Screening crystals that contain aluminium for a wanted density

For a set of 15 crystals that contain aluminium, the task is to find one with a density of 4.43 g/cm³, within 0.20 g/cm³. Candidates are calculated one by one with PET-OMAD-S in UPET. Below, the table lists the mean atomic mass of each candidate, which is already known.

| candidate | structure | mean atomic mass (u) |
|---|---|---|
| V2Al | I4/mmm | 43 |
| ScAlN2 | C2 | 25 |
| Al2RhIr | P4/mmm | 87 |
| VAlO4 | I-4m2 | 24 |
| LaAlGe | I4_1md | 80 |
| AlB2P3 | Imm2 | 24 |
| Sc4AlGa2InN8 | P2/m | 36 |
| AlGa2SbN4 | P3m1 | 43 |
| AlIn3N4 | Pm-3m | 53 |
| Li2Zn2AlSb | R3m | 49 |
| AlGaBiAs | I2_12_12_1 | 95 |
| AlGa3As3N | Pm | 59 |
| Al4C3 | R-3m | 21 |
| Al3Ga3InP7 | Cm | 44 |
| Al3CuAg | Cm | 50 |

The choice was guided by earlier results for crystals that contain aluminium, among which those with a higher mean atomic mass mostly also have a higher density.

We start with AlIn3N4, which gives a density of 7.59 g/cm³. The value lies above the target. The next candidate, Al4C3, has a lower mean atomic mass of 21 u and gives 2.97 g/cm³. From a straight line through the last two results, the target should lie at a mean atomic mass of about 31 u. Sc4AlGa2InN8, at 36 u, is the nearest of those left and gives 5.57 g/cm³. A straight line through the last two results puts the target at a mean atomic mass of about 29 u. Of the remaining candidates, ScAlN2 comes nearest (25 u), and it gives 4.23 g/cm³. This crystal meets the target within the tolerance, which ended the search after four runs.